The task in this entry is to find the thickness of a film with (010) faces at which the work function of TaNb (Cmmm) comes to 4.641 eV, with a tolerance of 0.004 eV. I use PBE in VASP 6.6.1. Before these calculations I relaxed the crystal structures with a different method, PBEsol. The available settings are limited to 7, 9.3, 11.6 and 13.9 Å. No other settings can be run.

At 7 Å the result is 4.700 eV.

I began at an extreme setting, and the value came out too high. That leaves the settings on a single side, and of these I take 9.3 Å next. The result is 4.691 eV.

I keep going the same way, to 11.6 Å, since the last step did not go far enough. It yields 4.640 eV.

This is within the tolerance, so I stop here.